For BeSe (zinc blende), we look for the share of Be replaced by Mn that brings the volume per atom to 24.043 Å³, to within 0.500 Å³, using HSE06 calculations in VASP 6.6.1. Runs can be done only at 0, 25, 50, 75 and 100 %, and at no other settings.

At 50 %, the first result is 21.263 Å³. The result falls short of the target. To see which way to go, a second run at 0 % follows, giving 17.015 Å³. The last two runs, joined by a straight line, suggest about 83 %. At 75 %, the nearest setting on offer, the result is 23.744 Å³. That is within tolerance of the target, so the search stops here after three runs.